Problem: which of the 12 crystals that contain tin has a band gap of 0.830 eV, to within 0.100 eV? The band gap is calculated with PBEsol in Quantum ESPRESSO, one candidate at a time.

The candidates and their formation energies, as found in earlier calculations, are given in the table.

| candidate | structure | formation energy (eV/atom) |
|---|---|---|
| TiSnSe4 | P222_1 | -0.527 |
| GeSn2N4 | P2_1/m | 0.100 |
| BaZr2SnO6 | P4/mmm | -2.891 |
| Ba3TiSn2O9 | P-3m1 | -2.588 |
| Sn2Pb4P2O13 | Imm2 | -1.549 |
| Ag5Au4Sn3 | P3m1 | -0.072 |
| AgAu2Sn3 | R-3c | -0.148 |
| HfSn3O8 | P-4m2 | -2.109 |
| Ba3Sn2B6O16 | P-1 | -2.469 |
| LiNi3AgSnO8 | R3m | -1.026 |
| Ag3Au3Sn2 | Pm | 0.052 |
| TiGeSn2O8 | P-1 | -2.035 |

Earlier results for crystals that contain tin show that those with a higher formation energy mostly have a smaller band gap. This guides the choice. We begin with TiGeSn2O8, which gives 1.817 eV. Too high, so Sn2Pb4P2O13 is tried next, with its higher formation energy of -1.549 eV/atom. Result: 0.841 eV. That is close enough to the target, so this crystal is the answer.